Using CP2K with PBE, we determine the strain along [100] under uniaxial stress at which the volume per atom of LiGaO2 (P4/mmm) comes to 8.626 Å³, allowing a tolerance of 0.010 Å³. Runs are limited to -3.6, -2.4, -1.2 and 0 %, and no intermediate settings are available.

We begin at 0 %, which gives 8.770 Å³. Physically, stretching a crystal usually gives it more volume. As the value so far is too high, the next run was made with -1.2 %, which yields 8.695 Å³.

A linear estimate from the last two results places the target near -2.3 %. We therefore run at -2.4 %, the closest available setting, and obtain 8.621 Å³. The target value is thus reached within the tolerance, and the search ends at this point.